**Finding the biaxial strain in the (001) plane that gives AlIn3N4 (Cm) a chosen volume per atom**

The question is which biaxial strain in the (001) plane brings the volume per atom of AlIn3N4 (Cm) to 14.099 Å³, within 0.020 Å³. Calculations with r2SCAN in VASP answer it. The available settings are -1.5, -0.75, 0, +0.75 and +1.5 %. No others can be run.

Starting at -1.5 % yields 13.967 Å³.

So far the result is too low. Since stretching a crystal usually gives it more volume, the next setting is 0 %. It gave 14.203 Å³.

Fitting a straight line to the last two points puts the target at about -0.66 %. The run at -0.75 %, the nearest option, gives 14.086 Å³.

This meets the target of 14.099 Å³ within the tolerance. The search stops after three runs.

The table lists every run described above, in the order made.

```
strain (%)  volume per atom (Å³)
-1.5                      13.967
0                         14.203
-0.75                     14.086
```